The aim is the pressure that brings the volume per atom of KCdI3 (cubic perovskite) to 32.82 Å³, within 0.40 Å³. Calculations with PBEsol in VASP answer this. Runs exist for 0, 2, 4, 6 and 8 GPa and for no other setting.

Starting at 0 GPa, the result is 40.35 Å³.

Because pressure lowers the volume per atom, a value that is too high calls for 2 GPa. This gives 37.52 Å³.

From a straight line through the last two results, the target lies at about 5.3 GPa. We run at 6 GPa, the nearest setting available, and obtain 33.99 Å³.

A straight line through the last two runs reaches the target at about 7.3 GPa. The nearest available setting, 8 GPa, gives 32.76 Å³.

This meets the target within tolerance, which ends the search.